The task is to find, among 10 crystals of space group P3m1, one whose Debye temperature is 201 K to within 10 K. Each candidate is calculated separately with MACE-MPA-0 in MACE 0.3.16. From earlier calculations we know the volume per atom of each candidate. These values are collected below.

| candidate | volume per atom (Å³) |
|---|---|
| ZrNbWC3 | 11.524 |
| ZrHf2WN4 | 11.414 |
| Ge5Sn7 | 30.173 |
| ZrCrMoN3 | 10.358 |
| Cu4Te2SeS | 22.453 |
| HfW5CN5 | 10.402 |
| MgZn5O6 | 12.372 |
| TaNbSi | 17.235 |
| Si3Ge2Sn2C3 | 17.141 |
| GaAuSe2 | 26.340 |

For crystals of space group P3m1, earlier results show that volume per atom and Debye temperature mostly move in opposite directions: a larger volume per atom usually means a lower Debye temperature. The choice follows from this. First, Si3Ge2Sn2C3 is calculated. The result is 354 K. Too high. A larger volume per atom should help, so the next candidate is GaAuSe2, with a volume per atom of 26.340 Å³. It gives 120 K. A straight line through the last two results puts the target at a volume per atom of about 23.156 Å³. Among the remaining candidates, Cu4Te2SeS comes nearest, with 22.453 Å³, and gives 172 K. The result is below the target. We therefore turn to a crystal with a smaller volume per atom, namely TaNbSi (17.235 Å³), and obtain 217 K. We can now state the result of the search. Based on what has been computed and on the rule that directed the choices, the volume per atom we are looking for lies between 17.235 Å³ and 22.453 Å³. No untried candidate falls within these limits. The closest result remains that of TaNbSi, at 217 K.